# Determination of the share of Y replaced by Ga at which Y2O3 (R-3c) attains a target band gap

The aim is to find the share of Y replaced by Ga at which the band gap of Y2O3 (R-3c) equals 5.044 eV to within 0.050 eV. Calculations were performed with r2SCAN in VASP. All crystal structures were relaxed beforehand with PBEsol. Within this data set, the setting takes the values 0, 25, 50, 75 and 100 % only.

At 100 %, the first calculation yields 3.425 eV.

An end setting was used first and its value is too low. Only one side is left to search, and 50 % comes next, with 4.565 eV.

From a straight line through the previous two runs, the target is expected at about 29 %. The next run was therefore made at 25 % and gives 4.946 eV.

The value approached the target but did not reach it. The next run, at 0 %, yields 5.078 eV.

With this result inside the tolerance, the search is complete. It required four runs.

The setting that would give exactly 5.044 eV, interpolated between the runs, is about 6.4 %.